## The pressure at which InTlCo4 (P-6m2) reaches a set volume per atom

This section looks for the pressure that gives InTlCo4 (P-6m2) a volume per atom of 12.860 Å³, within 0.020 Å³. All runs use LDA in VASP. Calculations are available only at 0, 2, 4 and 6 GPa.

At 2 GPa, the first run gives 13.132 Å³. A result that is too high calls for a change of setting. The change is chosen because pressure lowers the volume per atom. 6 GPa is taken next. It yields 12.866 Å³. This value is close enough to the target. The search is complete.